**Strain along [010] under uniaxial stress as a handle on the uniaxial stress of Al4Ga4As5P3 (Pm)**

The task is to find the strain along [010] under uniaxial stress that brings the uniaxial stress of Al4Ga4As5P3 (Pm) to 1.4 GPa, within 0.1 GPa, using GFN1-xTB in tblite 0.8.0. The runs available to us cover -1.6, -0.8, +0.8 and +1.6 %, and nothing in between.

The first run, at −0.8 %, gives −0.7 GPa.

With the value too low, and given that more stretching needs more tensile stress, the next setting to try is +1.6 %. It gives 1.4 GPa. That is within the tolerance, so we stop.